Finding the share of Pb replaced by Sn that gives CaPb3 (Cu3Au type) the wanted density

At which share of Pb replaced by Sn does the density of CaPb3 (Cu3Au type) reach 8.975 g/cm³, within 0.100 g/cm³? To answer this, we ran SevenNet-l3i5 calculations in SevenNet 0.13.0. The available runs cover 0, 33.3, 66.7 and 100 %, and nothing in between or beyond.

We start at 33.3 %, which gives 8.015 g/cm³. This is too low. A single run can't tell us which way to move, so the next run is at 100 %, giving 6.030 g/cm³.

A linear estimate from the last two runs points to about 1 %. We use 0 %, the closest setting available, and get 8.907 g/cm³. That counts as a match for the target, and the search ends here after three runs.

Here are all the runs described above, in the order they were made.

| share replaced (%) | density (g/cm³) |
|---|---|
| 33.3 | 8.015 |
| 100 | 6.030 |
| 0 | 8.907 |